**Finding the strain along [11-20] under uniaxial stress that gives CdBr2 (R-3m) a chosen minimum direct gap**

At what strain along [11-20] under uniaxial stress does the minimum direct gap of CdBr2 (R-3m) reach 2.85 eV, to within 0.01 eV? We answer this with calculations using PBE+D3(BJ) in VASP. Only the settings 0, +1.5, +3 and +4.5 % are open to calculation, and no values in between can be tried.

Starting at +3 %, we find 2.78 eV. This is too low, and a single run does not tell us which way to go. A second run at +4.5 % gives 2.71 eV. A linear estimate from the last two runs puts the target near +1.5 %. The nearest setting we can use is +1.5 %, and it gives 2.85 eV. The search is finished, since this value is close enough to 2.85 eV. It took three runs.